## Which of the crystals that contain zinc has the wanted formation energy

Question: which of 15 crystals that contain zinc has a formation energy of -2.7879 eV/atom, within 0.1000 eV/atom? The formation energy is calculated with r2SCAN in VASP, one candidate at a time. Earlier calculations give the volume per atom of each candidate:

| candidate | structure | volume per atom (Å³) |
|---|---|---|
| ZnSnTeSe | P4/mmm | 25.509 |
| Hf4ZnCdO10 | Amm2 | 13.756 |
| Ba3ZnO | Pm-3m | 32.475 |
| ZnSe | wurtzite | 22.741 |
| ZnIn4CdO8 | F-43m | 13.419 |
| ZnWSe4 | Pnc2 | 21.711 |
| MgZn2HgTe4 | P-4m2 | 31.475 |
| Mg4ZnO5 | C2/m | 9.340 |
| CsZn4As3 | P4/mmm | 23.264 |
| ZnAu3 | Cu3Au type | 16.728 |
| Sc2ZnGeO6 | P-6m2 | 11.367 |
| ZnSiAsP | P-4 | 20.122 |
| Mg3Zn2Cd3S8 | Pm | 22.807 |
| MgHf4ZnO10 | Amm2 | 13.169 |
| Zn3PbSe4 | Pm-3m | 21.618 |

Earlier results for crystals that contain zinc show that a larger volume per atom mostly goes with a higher formation energy. This guides the choice.

Sc2ZnGeO6 is calculated first. It gives -2.6813 eV/atom. That is too high. So the next candidate has a smaller volume per atom: Mg4ZnO5, with 9.340 Å³. It gives -2.7464 eV/atom. That matches -2.7879 eV/atom. Search done after two runs.